The task here is to find, among 11 sheets that contain tungsten, a crystal whose energy above the bulk is 0.386 J/m² within 0.006 J/m². Each candidate is calculated in turn with PET-OMat-S+D3(BJ) in UPET.

We begin from the mean nearest-neighbour distance of the candidates, taken from earlier calculations and given in the table that follows.

| candidate | form | mean nearest-neighbour distance (Å) |
|---|---|---|
| Cu2WSe2S2 | single layer | 2.297 |
| W3TeS5 | 2 layers | 2.440 |
| WMoO4 | single layer | 2.050 |
| WMoSe2S2 | 3 layers | 2.442 |
| WS3 | single layer | 2.230 |
| W2MoS6 | 2 layers | 2.404 |
| WMo2S6 | 2 layers | 2.401 |
| WMoS4 | single layer | 2.404 |
| W2Se3S | single layer | 2.471 |
| WMoSe4 | single layer | 2.533 |
| WMoTeSe3 | 2 layers | 2.563 |

Among sheets that contain tungsten, a larger mean nearest-neighbour distance mostly goes with a higher energy above the bulk, as earlier results show. This tells us which candidates to try first.

Starting with WMoS4, we obtain an energy above the bulk of 0.493 J/m².

This is too high, so the next candidate should have a smaller mean nearest-neighbour distance. We take WS3, with a mean nearest-neighbour distance of 2.230 Å, and obtain 0.388 J/m².

This is close enough to the target of 0.386 J/m², so this is the crystal we set out to find.